At what pressure is the mean nearest-neighbour distance of AsI3 (R-3) equal to 2.810 Å, within 0.001 Å? rev-vdW-DF2 calculations in VASP 6.6.1 give the answer. Runs are possible only at the following settings: 0, 1, 2 and 4 GPa.

The search starts at 1 GPa, with a result of 2.833 Å. 4 GPa comes next, because pressure usually brings the atoms closer together and the value so far is too high. It gives 2.810 Å. The result lies within the tolerance, so no further run is needed.